At what biaxial strain in the (0001) plane does the mean nearest-neighbour distance of Si3N4 (P31c) come to 1.715 Å (within 0.001 Å)? To find out, we ran PET-OMat-S calculations in UPET. The available settings are -3, -2, -1 and 0 %, and no others can be run.

The first result, at 0 %, is 1.740 Å. The value so far is too high. Since stretching a crystal usually moves its atoms apart, the next setting to try is -2 %, and it gives 1.724 Å.

A linear estimate from the last two runs gives about -3.1 %. The nearest setting we can use is -3 %, and it gives 1.716 Å. With that, the result is inside the tolerance and no further runs are needed.